Which of 12 crystals of space group R-3 comes to a maximum zone-centre phonon frequency without LO shift of 797 cm⁻¹, within 20 cm⁻¹? Calculations with r2SCAN in the unnamed code, made one candidate at a time, answer this.

The table below lists the volume per atom of each candidate, taken from earlier calculations.

<table>
<tr><th>candidate</th><th>volume per atom (Å³)</th></tr>
<tr><td>La2MgTiO6</td><td>12.14</td></tr>
<tr><td>NaNbO3</td><td>12.80</td></tr>
<tr><td>In2S3</td><td>23.11</td></tr>
<tr><td>In2CdSiO6</td><td>11.36</td></tr>
<tr><td>RbAsF6</td><td>15.03</td></tr>
<tr><td>LiSbO3</td><td>11.32</td></tr>
<tr><td>LiNbO3</td><td>11.14</td></tr>
<tr><td>Al6Ru</td><td>14.84</td></tr>
<tr><td>La2InFeO6</td><td>13.12</td></tr>
<tr><td>Al2S3</td><td>17.68</td></tr>
<tr><td>TaNbAg2O6</td><td>12.12</td></tr>
<tr><td>La2MgGeO6</td><td>11.73</td></tr>
</table>

For crystals of space group R-3, earlier results indicate that the maximum zone-centre phonon frequency without LO shift is mostly lower where the volume per atom is larger. I chose the candidates accordingly.

I began with TaNbAg2O6, which gave 907 cm⁻¹. As the result was above the target, the next candidate needed a larger volume per atom. Al6Ru, with 14.84 Å³, gave 403 cm⁻¹. A straight line through the last two results put the target at a volume per atom of about 12.71 Å³. Of the remaining candidates, NaNbO3 came nearest (12.80 Å³) and gave 795 cm⁻¹. That places the crystal within the tolerance, and the search among the candidates ended there.